Exercise: which of 10 crystals of space group P6/mmm has a density of 4.4 g/cm³, within 0.2 g/cm³? The density is calculated one candidate at a time with r2SCAN in the unnamed plane-wave code.

The table lists the known mean atomic mass of every candidate.

| candidate | mean atomic mass (u) |
|---|---|
| Sn | 119 |
| Co | 59 |
| Cd2S | 86 |
| Ca2F | 33 |
| Pb | 207 |
| V2I | 76 |
| Ge | 73 |
| SiSn2 | 89 |
| Zr | 91 |
| ZnS | 49 |

In earlier results for crystals of space group P6/mmm, crystals with a higher mean atomic mass mostly have a higher density. This rule, which applies to crystals of space group P6/mmm, directs the search.

1. A first calculation, for Ge, yields a density of 6.4 g/cm³.
2. This result is too high. A crystal with a lower mean atomic mass is tried next. That is Ca2F, with a mean atomic mass of 33 u. It gives 1.6 g/cm³.
3. Drawing a straight line through the last two points gives a target mean atomic mass of about 56 u. The candidate closest to this is Co, with 59 u. It yields 9.1 g/cm³.
4. A straight line through the last two results puts the target at a mean atomic mass of about 43 u. Of the remaining candidates, ZnS comes nearest (49 u). It gives 4.5 g/cm³.

This crystal is the one sought, and the search ends.